# Searching for a wanted volume per atom across crystals that contain tin

Among 11 crystals that contain tin, we look for one whose volume per atom comes to 15.456 Å³, allowing 0.300 Å³ either way. We calculate the volume per atom with PBEsol in Quantum ESPRESSO 7.5, one crystal at a time. For each candidate, the mean atomic mass is already available. The table below lists it.

| candidate | mean atomic mass (u) |
|---|---|
| TiNiSn (half-Heusler) | 75.1 |
| Fe3Sn (Fm-3m) | 71.6 |
| TaSn2BiO6 (R-3) | 72.3 |
| Si2GeSnO8 (Cmm2) | 31.3 |
| Hf3GeSnC3 (R3m) | 95.4 |
| Cu3Ag3Sn2 (Pm) | 94.0 |
| Si2SnPbO8 (Pmmm) | 42.5 |
| CuAuSn2 (P-31m) | 124.5 |
| TiSi2SnO8 (Pmmm) | 29.2 |
| BaSnSO6 (F-43m) | 42.7 |
| Ti12GaIn2Sn (P-6m2) | 62.0 |

When we choose among the candidates, a pattern from earlier results helps. In crystals that contain tin, those with a higher mean atomic mass mostly also have a larger volume per atom. To begin, we calculate BaSnSO6 and obtain a volume per atom of 12.189 Å³. Since the value is too low, a crystal with a higher mean atomic mass is chosen next. This is Fe3Sn, with 71.6 u, and it gives 12.971 Å³. Too low. So the next pick has a higher mean atomic mass. Hf3GeSnC3, with 95.4 u, gives 17.634 Å³. A straight line through the last two results puts the target at a mean atomic mass of about 84.3 u. Of the candidates left, TiNiSn comes nearest, with 75.1 u, and it gives 16.856 Å³. To bring the value down, a crystal with a lower mean atomic mass is needed. TaSn2BiO6, with a mean atomic mass of 72.3 u, gives 14.432 Å³. Here the search stops without a result. If we follow the rule that guided it and look at the values gathered so far, the mean atomic mass we are after should be between 72.3 u and 75.1 u. No untried candidate sits inside those bounds. Of all the crystals we computed in five runs, TaSn2BiO6 came closest, with a value of 14.432 Å³.